**Finding the biaxial strain in the (001) plane that gives ZrHf3O8 (P1) a chosen band gap**

We want to find the biaxial strain in the (001) plane at which ZrHf3O8 (P1) has a band gap of 6.19 eV, give or take 0.01 eV. To get there we run HSE06@PBE calculations in GPAW. The geometry of each crystal comes from an earlier relaxation with r2SCAN. The list of possible settings is short: -1.5, -0.75, 0, +0.75 and +1.5 %. Nothing outside that list can be run.

A first run at 0 % gives 6.08 eV. The value is below the target, and one point doesn't show us the direction. A second run at +0.75 % gives 6.03 eV. A straight line through the last two runs reaches the target at about −1.65 %. The nearest setting we can use is −1.5 %, and it gives 6.19 eV. That falls within the tolerance, so we are done.